At which strain along [001] under uniaxial stress does Ni3P (I-4) reach a transverse strain of 0.5 %, within 0.1 %? We determine this by PBEsol calculations with VASP 6.6.1. Each run must use one of the settings -2.4, -1.2, +1.2 and +2.4 %. Other settings are not available.

Run 1 is made at +1.2 %. Result: -0.4 %. Known from physics: a crystal that is stretched in one direction usually shrinks across it. With the current value too low, the search moves to -1.2 % and obtains 0.5 %. That is close enough to the target, and no further run is needed.